Task: which of 9 films that contain oxygen has a band gap of 5.31 eV, within 0.20 eV? We calculate the band gap with r2SCAN in VASP, one candidate at a time. For each candidate, the mean nearest-neighbour distance is known from earlier work. Here are the values.

```json
[
  {"candidate": "IrRuO4(010)", "crystal structure": "Cmmm", "film": "9.5 Å", "mean nearest-neighbour distance (Å)": 1.94},
  {"candidate": "NbInO4(001)", "crystal structure": "P2/c", "film": "7.7 Å", "mean nearest-neighbour distance (Å)": 1.93},
  {"candidate": "Ba2MgSO6(110)", "crystal structure": "Fm-3m", "film": "11.0 Å", "mean nearest-neighbour distance (Å)": 1.94},
  {"candidate": "TaAsO(010)", "crystal structure": "P2_1/c", "film": "11.3 Å", "mean nearest-neighbour distance (Å)": 2.16},
  {"candidate": "Li2SO4(001)", "crystal structure": "P2_1/c", "film": "7.9 Å", "mean nearest-neighbour distance (Å)": 1.59},
  {"candidate": "SiO2(001)", "crystal structure": "C2/c", "film": "3.4 Å", "mean nearest-neighbour distance (Å)": 1.67},
  {"candidate": "HfSiO4(100)", "crystal structure": "P-42_1m", "film": "9.0 Å", "mean nearest-neighbour distance (Å)": 1.73},
  {"candidate": "CdO(001)", "crystal structure": "rock salt", "film": "4.7 Å", "mean nearest-neighbour distance (Å)": 2.35},
  {"candidate": "BaMgC2O6(11-20)", "crystal structure": "R-3m", "film": "5.0 Å", "mean nearest-neighbour distance (Å)": 1.49}
]
```

Earlier results for films that contain oxygen show a pattern. Those with a larger mean nearest-neighbour distance mostly have a smaller band gap. This guides our choice. Candidate 1 is Ba2MgSO6(110). We get a band gap of 1.75 eV. Too low. We move to a smaller mean nearest-neighbour distance and choose Li2SO4(001), whose mean nearest-neighbour distance is 1.59 Å. The result is 6.59 eV. From the last two points, a straight line suggests a mean nearest-neighbour distance near 1.68 Å. We take SiO2(001), which has 1.67 Å. The result is 5.64 eV. We draw a straight line through the last two results. It points to a mean nearest-neighbour distance of about 1.70 Å. The closest remaining crystal is HfSiO4(100) (1.73 Å). Its result is 5.19 eV. This matches the target of 5.31 eV. The search ends here.